The task is to find, among 10 point defects in crystals that contain zinc, a crystal with a maximum gap near the Fermi level of 0.408 eV, to within 0.020 eV. Each candidate is calculated separately with PBE in CP2K. Previous calculations provide the distance to the site's neighbours of each candidate. The table lists them.

| candidate | crystal structure | defect | mean distance to neighbours (Å) |
|---|---|---|---|
| CdZnS2 | P-4m2 | Au-doped, cell of 32 atoms | 2.494 |
| Zn2CdSeS2 | Cm | 25% P | 2.451 |
| ZnHgS2 | P3m1 | 11.1% Ga | 2.345 |
| NbZn2BiN4 | Pm | Pb-doped, −0.75% biaxial strain in the (010) plane, cell of 32 atoms | 2.446 |
| HgZnTe2 | R3m | Sb-doped, cell of 28 atoms | 3.042 |
| ZnCdSeS | Pmm2 | Cl-doped, cell of 32 atoms | 2.776 |
| ZnHgSiS4 | I-4 | Ge-doped, cell of 56 atoms | 2.248 |
| Zn2Sn2AsP3 | C2 | 8.33% S, −1% biaxial strain in the (010) plane | 2.538 |
| ZnHg2Te3 | C2 | In-doped, cell of 24 atoms | 2.940 |
| Zn4Te2SeS | Amm2 | 12.5% Cu | 2.506 |

Earlier results for point defects in crystals that contain zinc show that those with a larger distance to the site's neighbours mostly have a smaller maximum gap near the Fermi level. This guides the choice of the next candidate.

The first candidate is Zn2Sn2AsP3 with 8.33% S. Its maximum gap near the Fermi level comes out as 0.299 eV.

Since the value is below the target, the next choice is Au-doped CdZnS2, whose distance to the site's neighbours is smaller at 2.494 Å. The result is 0.904 eV.

This is too high, so the next candidate has a larger distance to the site's neighbours: Zn4Te2SeS with 12.5% Cu, with 2.506 Å. It gives 0.413 eV.

The search ends with this crystal, which meets the target after three runs.